Finding the strain along [001] under uniaxial stress that gives Si14GePb (P-42m) a chosen mean nearest-neighbour distance

For Si14GePb (P-42m), the mean nearest-neighbour distance should reach 2.3945 Å, within 0.0006 Å. The strain along [001] under uniaxial stress needed is found with PBE in VASP. Calculations are available only at -0.8, 0, +0.8 and +1.6 %.

At 0 %, the first run gives 2.3964 Å.

The value so far is too high. Since stretching a crystal usually moves its atoms apart, the next setting is −0.8 %, which gives 2.3933 Å.

The target of 2.3945 Å falls between the results for the adjacent settings −0.8 % and 0 %, and neither is within the tolerance. Interpolation gives about −0.49 %. Of the settings available, −0.8 % is closest, with 2.3933 Å.